Locating the biaxial strain in the (0001) plane at which Zr2HfNb2N5 (R3m) reaches a set in-plane stress

For Zr2HfNb2N5 (R3m), which biaxial strain in the (0001) plane brings the in-plane stress to 5.6 GPa, within 0.7 GPa? Each trial is a PBE calculation in the unnamed code. The available settings are -1.6, -0.8, +0.8 and +1.6 %. There are no runs at any other setting.

Starting point: -1.6 %, which gives -7.2 GPa. Current value: too low. The physics says that more stretching needs more tensile stress, so the next setting is +0.8 %, and it yields 3.2 GPa.

A straight line through the last two runs reaches the target at about +1.35 %. The nearest available setting is +1.6 %, which gives 6.1 GPa. That meets the target of 5.6 GPa within the tolerance, which ends the search.